The question was which of 12 films with (100) faces that contain oxygen has an electron affinity of 5.912 eV, within 0.100 eV. The electron affinity had to be calculated with LDA in VASP for one candidate at a time.

The table below lists the band gap of each candidate, as known from earlier calculations.

| candidate | crystal structure | film | band gap (eV) |
|---|---|---|---|
| ZrHfO4(100) | Pmmn | 5.3 Å | 2.4 |
| ZrTiO4(100) | P2_1 | 14.5 Å | 2.4 |
| Al2O3(100) | C2/m | 5.7 Å | 4.4 |
| SnSiO4(100) | P-42_1m | 4.4 Å | 2.7 |
| SiPbO4(100) | Pmn2_1 | 6.0 Å | 0.4 |
| LaLuO3(100) | Pnma | 5.9 Å | 3.0 |
| Sr2HfTiO6(100) | I4/m | 5.5 Å | 3.6 |
| TiSnO4(100) | I-4m2 | 3.8 Å | 2.9 |
| Zr2Hf3O10(100) | – | 9 Å, Zr at the surface | 3.0 |
| SiGeO4(100) | Pmn2_1 | 6.9 Å | 1.2 |
| ZrSi3O8(100) | Cmmm | 8.9 Å | 1.9 |
| Au4S3O3(100) | C2 | 8.6 Å | 0.3 |

Earlier results for films with (100) faces that contain oxygen show that those with a larger band gap mostly have a smaller electron affinity. I used this to guide the choice of candidates.

Starting with Al2O3(100), I obtained an electron affinity of 2.878 eV.

That is too low, so I took a crystal with a smaller band gap next: ZrHfO4(100), with a band gap of 2.4 eV. It gave 2.424 eV.

Against the rule of thumb, ZrHfO4(100) took the value away from the target, which shows that the band gap is not all that counts. The search continued from there. To bring the value up, the next crystal needed a smaller band gap. I took Au4S3O3(100), with 0.3 eV, and the result was 5.882 eV.

This crystal is therefore the one sought, found after three runs.